For Zn2As2O7 (C2/m) we set out to find the biaxial strain in the (010) plane at which its strain normal to the plane reaches -1.20 %, within 0.30 %, by calculation with MACE-MPA-0 in MACE. Only the settings -2.4, -1.2, +1.2 and +2.4 % were available for runs, and no values between them have been computed.

We began at -2.4 % and obtained 2.81 %.

Since a crystal that is stretched in a plane usually gets thinner across it, and the value found so far was too high, the search shifted to -1.2 %, where the result was 1.36 %.

Following a straight line through the previous two results, we expected to meet the target at about +0.9 %. The closest available setting, +1.2 %, gave -1.27 %.

Since this is within the tolerance, the search was complete.

The runs discussed in this report are summarised below, arranged in the order in which they were performed.

\begin{tabular}{lr}
\hline
strain (\%) & normal strain (\%) \\
\hline
-2.4 & 2.81 \\
-1.2 & 1.36 \\
1.2 & -1.27 \\
\hline
\end{tabular}